At which pressure does the change in volume per atom of Ba2NbBiO6 (P4/mmm) come to -8.30 %, to within 0.40 %? Calculations with PBE in GPAW are used to find out. Only the settings 4, 8, 12 and 16 GPa can be run.

The search starts at 8 GPa, with a result of -5.82 %.

The value is too high, and the direction of change is not yet known, so a second run is made at 12 GPa, giving -8.23 %. The deviation from the target is within the tolerance, which ends the search.